For NbMoN2 (P-3m1), the biaxial strain in the (0001) plane is sought that gives an in-plane stress of -10.88 GPa, with a tolerance of 2.00 GPa. All runs use PBEsol in Quantum ESPRESSO. Only the settings -3, -1.5, +1.5 and +3 % are available for the calculations.

First setting: +3 %. Result: 18.91 GPa. At this stage the result is too high, and more stretching needs more tensile stress. Setting -1.5 % is therefore run next. It gives -10.95 GPa. With this result inside the tolerance, the search is concluded.